## Tuning the minimum direct gap of YScGaN3 (P3m1) by biaxial strain in the (0001) plane

The question is at which biaxial strain in the (0001) plane the minimum direct gap of YScGaN3 (P3m1) reaches 1.590 eV, within 0.007 eV. Calculations with PBEsol in ABINIT answer it. Runs are available only at -2.25, -1.5, -0.75 and 0 %.

At 0 %, the first run gives 1.727 eV. The starting setting was the most extreme one available. Its value exceeded the target. Settings on the far side do not exist, so the search moved the other way. With -0.75 %, the value is 1.685 eV.

A straight line through the last two results meets the target near -2.45 %. The run at -2.25 % gives 1.592 eV. This value lies close enough to the target of 1.590 eV. The search is complete.